Calculations with SCAN, run in VASP, are used here to find which of 13 crystals of three elements has an effective hole mass of 0.94 mₑ, within a tolerance of 0.06 mₑ, testing one candidate at a time.

Earlier calculations already provide the minimum direct gap of each candidate, as listed below.

| candidate | minimum direct gap (eV) |
|---|---|
| LaScO3 (P3m1) | 4.176 |
| RbBiO2 (R-3m) | 1.797 |
| In2CdS4 (spinel) | 1.834 |
| NaLi2As (Heusler) | 2.347 |
| Al3BN4 (Cm) | 4.529 |
| LuYO3 (P3m1) | 4.814 |
| ScAuTe2 (R-3m) | 1.012 |
| Ca3SnSe4 (Pmmm) | 1.567 |
| CaCN2 (R-3m) | 4.732 |
| SnSiO4 (Pmn2_1) | 2.808 |
| Cd4Te3Se (P3m1) | 0.671 |
| TiSiO4 (Pmn2_1) | 2.001 |
| Al5Sb2P3 (R3m) | 0.994 |

The choice of candidates is guided by what earlier results show for crystals of three elements: a larger minimum direct gap usually comes with a larger effective hole mass.

For CaCN2, tried first, the effective hole mass is 0.86 mₑ.

The result is below the target. Turning to a crystal with a larger minimum direct gap, we pick LuYO3 (4.814 eV) and get 0.93 mₑ.

With 0.93 mₑ, LuYO3 meets the target of 0.94 mₑ. The search took two runs.